Finding the pressure that gives ZnBeS2 (P-4m2) a set basal-plane lattice thermal conductivity at 300 K

The task: find the pressure that gives ZnBeS2 (P-4m2) a basal-plane lattice thermal conductivity at 300 K of 38.26 W/(m K), within 0.30 W/(m K). We calculate with PBEsol in Quantum ESPRESSO 7.5. The runs exist for 0, 1.5, 3 and 6 GPa, and for no other settings.

At 0 GPa the calculation gives 33.85 W/(m K). With the first run placed at the extreme end of the range and its result too low, the search could only move in one direction. 1.5 GPa was therefore tried next, giving 36.29 W/(m K). The linear estimate from the last two runs is about 2.7 GPa. The nearest setting we can use is 3 GPa. The result is 38.26 W/(m K). This meets the target. At 3 GPa the value is 38.26 W/(m K), close enough to 38.26 W/(m K). The search takes three runs.